## Screening of crystals of four elements for a target mean nearest-neighbour distance

Which of 9 crystals of four elements has a mean nearest-neighbour distance of 2.50 Å within 0.04 Å? Candidates are calculated one after the other with SevenNet-0+D3(BJ) in SevenNet. Known values of the mean atomic mass for all candidates are given in the following table.

| candidate | mean atomic mass (u) |
|---|---|
| Bi2Sb2Se3S3 (Cm) | 99 |
| ScAl2Cu3O6 (C2/m) | 32 |
| Ti2SiGeO8 (Imm2) | 27 |
| HfSiSn2O8 (Immm) | 48 |
| In4TeSeS2 (R3m) | 91 |
| Mg2HgSeS2 (Imm2) | 65 |
| Y2AlIn2N5 (R-3m) | 50 |
| Sr2TiPbO6 (I4/m) | 53 |
| CsRbPtI6 (F-43m) | 131 |

Earlier results for crystals of four elements show that those with a higher mean atomic mass mostly have a larger mean nearest-neighbour distance. This guides the choice of candidates.

1. Starting with In4TeSeS2, the result is 2.64 Å.
2. The result exceeds the target. The next candidate has a lower mean atomic mass: Mg2HgSeS2 (65 u), which gives 2.49 Å.

This crystal is the one sought, and the search ends.